The question was which of 10 crystals that contain oxygen has a band gap of 1.818 eV, within 0.100 eV. We calculated the band gap for one candidate at a time with r2SCAN+rVV10 in the unnamed code.

Each candidate's formation energy had been calculated earlier. These values are given below.

| candidate | structure | formation energy (eV/atom) |
|---|---|---|
| WO3 | P4/ncc | -2.32 |
| Cs2Ge2O3 | R-3m | -1.56 |
| SrPbO2 | Pmc2_1 | -2.14 |
| CoAuH4O4 | P-1 | -0.87 |
| Ba2TiPbO6 | P4mm | -2.74 |
| Zr2Pb3O7 | I4/mmm | -2.43 |
| BaAl2Pb3Bi2O12 | I4mm | -1.83 |
| ZrTiGe2O6 | I4mm | -2.39 |
| Sr2ZrHfO6 | P4mm | -3.64 |
| LuAuO2 | P6_3/mmc | -2.45 |

Earlier results for crystals that contain oxygen showed that those with a higher formation energy mostly have a smaller band gap. This guided the choice of candidates.

The first candidate was LuAuO2, and its band gap came out as 2.717 eV. This was too high, so a crystal with a higher formation energy came next: BaAl2Pb3Bi2O12, whose formation energy is -1.83 eV/atom. It gave 0.000 eV. A linear estimate gave about -2.24 eV/atom for the formation energy. The closest candidate left was WO3, with -2.32 eV/atom, and it came out at 1.566 eV. The last two results, on a straight line, pointed to a formation energy of about -2.40 eV/atom. Among those left, ZrTiGe2O6 (-2.39 eV/atom) was nearest. Its result was 1.799 eV. That matched the target of 1.818 eV, and no further crystals were checked.